I looked for the biaxial strain in the (001) plane at which the density of YSc2In2N5 (Immm) reaches 6.244 g/cm³, within 0.010 g/cm³, by calculating it with MACE-MPA-0+D3(BJ) in MACE 0.3.16. Only -0.8, 0, +0.8 and +1.6 % can be used as settings.

The first run, at 0 %, gives 6.387 g/cm³. At this point the result was too high. It is known that stretching a crystal usually lowers its density, so the next run used +1.6 % and gave 6.237 g/cm³.

This falls within the tolerance, which ends the search after two runs. By interpolation between the runs, the value of exactly 6.244 g/cm³ corresponds to roughly +1.525 %.